The task is to find the biaxial strain in the (110) plane at which GeC (zinc blende) has a density of 5.729 g/cm³, to within 0.010 g/cm³. The calculations use GFN1-xTB in tblite 0.8.0. Only the following settings are available for runs: -2.25, -1.5, -0.75 and 0 %.

Starting at 0 %, we find 5.658 g/cm³. Because stretching a crystal usually lowers its density, a result that is too low points toward -0.75 %. Running at -0.75 %, we obtain 5.722 g/cm³. We have reached the target of 5.729 g/cm³ within the tolerance, which ends the search.